Looking through crystals of two elements for a set Drude plasma energy

Which of 13 crystals of two elements has a Drude plasma energy of 5.9 eV, within 0.2 eV? The Drude plasma energy is calculated with PBEsol in SIESTA 5.4.2, one candidate at a time.

The Fermi velocity of every candidate is known from previous calculations. Here they are.

| candidate | structure | mean Fermi velocity (×10⁵ m/s) |
|---|---|---|
| TiGa | P4/mmm | 4.265 |
| CaSi | Cmcm | 3.828 |
| ScAl | CsCl type | 4.488 |
| NbW | Cmmm | 7.615 |
| TaV | Cmmm | 4.038 |
| LuAu | CsCl type | 7.371 |
| NiS | NiAs type | 3.367 |
| TiMo | P2_1/m | 3.315 |
| MgAu | P4/nmm | 10.013 |
| MoP | WC type | 6.318 |
| CuPt | R-3m | 7.624 |
| LaC2 | I4/mmm | 7.605 |
| LaO2 | I4/mmm | 5.456 |

For crystals of two elements, the Fermi velocity and the Drude plasma energy tend to rise together. Earlier results show that a higher Fermi velocity mostly means a higher Drude plasma energy. The search follows that hint.

We start with NiS. The calculation gives 4.7 eV.

That is too low, so the next candidate should have a higher Fermi velocity. The choice is ScAl, whose Fermi velocity is 4.488 ×10⁵ m/s. It gives 3.5 eV.

The result for ScAl moved away from the target, against the rule of thumb. So the Fermi velocity is not all that counts. The search goes on. Since the value lies below the target, we take CuPt, whose Fermi velocity is higher at 7.624 ×10⁵ m/s. Its result is 7.1 eV.

A linear estimate from the last two results points to a Fermi velocity near 6.579 ×10⁵ m/s. The closest remaining candidate is MoP, with 6.318 ×10⁵ m/s. Its result is 5.6 eV.

By a linear estimate, the target sits at a Fermi velocity of about 6.579 ×10⁵ m/s. The best match left is LuAu, whose Fermi velocity is 7.371 ×10⁵ m/s. The calculation gives 5.9 eV.

The result falls within the tolerance. This is the crystal the search set out to find.